# Search for a mean nearest-neighbour distance target among crystals of space group P4/mmm

Among 9 crystals of space group P4/mmm, a crystal is sought whose mean nearest-neighbour distance is 2.191 Å ± 0.030 Å. Candidates are calculated one by one with PET-OMat-S in UPET 0.3.1. The following table gives the known mean atomic mass of all candidates.

| candidate | mean atomic mass (u) |
|---|---|
| Mn5Mo3 | 70.32 |
| ReMo3 | 118.52 |
| GeSnTeS | 87.75 |
| TiTa | 114.41 |
| Co2Pd2N | 68.94 |
| La2ZrCoO6 | 52.40 |
| HfVCu2O4 | 52.56 |
| MnFe2Co3 | 57.24 |
| Co2NiPt4Ir | 143.64 |

The choice is guided by earlier results for crystals of space group P4/mmm, in which a higher mean atomic mass was mostly accompanied by a larger mean nearest-neighbour distance.

The first candidate is Co2NiPt4Ir, with a mean nearest-neighbour distance of 2.645 Å. The result exceeds the target. The next candidate has a lower mean atomic mass: GeSnTeS (87.75 u), giving 2.943 Å. The result for GeSnTeS runs counter to the expected trend and moves away from the target, which shows that more than the mean atomic mass is involved. Further candidates are calculated. Since the value lies above the target, La2ZrCoO6 is chosen for its lower mean atomic mass of 52.40 u. It yields 2.144 Å. A straight line through the last two results puts the target at a mean atomic mass of about 54.48 u. Of the crystals left, HfVCu2O4 comes nearest, with 52.56 u, and gives 2.182 Å. The tolerance is met, and this crystal is the one looked for. The search took four runs.